Which share of O replaced by N gives PtRu3O8 (Cmmm) a lattice parameter b of 6.3572 Å, within 0.0007 Å? We address this with PBEsol calculations in VASP. Calculations are available only at 0, 3.12, 6.25 and 12.5 %.

We start at 6.25 %. This gives 6.3623 Å. The result lies above the target. A second run at 0 % is needed to find the direction. It yields 6.3541 Å.

A straight line through the last two runs reaches the target near 2.4 %. The nearest available setting is 3.12 %. It gives 6.3574 Å. The target, 6.3572 Å, is thus met within the tolerance. In total the search took three runs.